I want the biaxial strain in the (0001) plane at which CoCuPt (P3m1) has a volume per atom of 12.64 Å³, to within 0.02 Å³. The runs are EAM calculations in LAMMPS. The settings available to me are -1.6, -0.8, 0, +0.8 and +1.6 %, and no others.

Run 1, at 0 %, gives 12.43 Å³. The last result is too low, and stretching a crystal usually gives it more volume. I therefore chose +0.8 % as the next setting. Result: 12.54 Å³. Drawing a straight line through the last two results, I expect the target near +1.53 %. I run the closest setting, +1.6 %, and get 12.65 Å³. The result matches the target of 12.64 Å³ closely enough, so I end the search.

The table below gives every run in the order it was made.

```json
[
  {"strain (%)": 0, "volume per atom (Å³)": 12.43},
  {"strain (%)": 0.8, "volume per atom (Å³)": 12.54},
  {"strain (%)": 1.6, "volume per atom (Å³)": 12.65}
]
```